# Progress on matching a set ionisation energy among films with (11-20) faces

Our aim was to identify, among 11 films with (11-20) faces, a crystal with an ionisation energy of 6.60 eV to within 0.07 eV. Each candidate's ionisation energy was calculated in turn with HSE06@PBE in GPAW. We took the crystal structures as relaxed earlier with PBE. As a starting point, the band gap of each candidate, obtained in earlier calculations, is given in the table below.

```json
[
  {"candidate": "Cs3HBr2(11-20)", "crystal structure": "P-6m2", "film": "4.9 Å", "band gap (eV)": 3.6},
  {"candidate": "AlGaSbP(11-20)", "crystal structure": "–", "film": "8 Å, Sb at the surface", "band gap (eV)": 1.7},
  {"candidate": "LiHF2(11-20)", "crystal structure": "R-3m", "film": "6.1 Å", "band gap (eV)": 9.7},
  {"candidate": "Cs2IF(11-20)", "crystal structure": "R-3m", "film": "7.2 Å", "band gap (eV)": 4.2},
  {"candidate": "Mg2SeS(11-20)", "crystal structure": "R3m", "film": "6.2 Å", "band gap (eV)": 3.7},
  {"candidate": "GaP(11-20)", "crystal structure": "–", "film": "8 Å, P at the surface", "band gap (eV)": 2.4},
  {"candidate": "MgZnTe2(11-20)", "crystal structure": "P3m1", "film": "8.9 Å", "band gap (eV)": 3.0},
  {"candidate": "ZnTe(11-20)", "crystal structure": "wurtzite", "film": "4.3 Å", "band gap (eV)": 3.5},
  {"candidate": "MgCdSeS(11-20)", "crystal structure": "P3m1", "film": "4.2 Å", "band gap (eV)": 3.6},
  {"candidate": "NaBiTe2(11-20)", "crystal structure": "R-3m", "film": "4.5 Å", "band gap (eV)": 2.2},
  {"candidate": "MgO(11-20)", "crystal structure": "P6_3/mmc", "film": "5.3 Å", "band gap (eV)": 4.5}
]
```

The selection was guided by the trend seen earlier for films with (11-20) faces, in which a larger band gap mostly comes with a higher ionisation energy.

1. A first calculation, for NaBiTe2(11-20), yielded an ionisation energy of 5.23 eV.
2. That was lower than wanted, so the search continued with Cs2IF(11-20), which has a larger band gap at 4.2 eV. Its result was 5.62 eV.
3. Drawing a straight line through the two most recent results points to a band gap of roughly 9.2 eV. Among the candidates left, LiHF2(11-20) lies closest, at 9.7 eV, and its calculation returned 10.77 eV.
4. A linear estimate from the latest two points places the target at a band gap of about 5.2 eV, and MgO(11-20), whose band gap of 4.5 eV is closest among those left, gave 6.64 eV.

With this result the sought crystal had been found, and no further candidates were examined.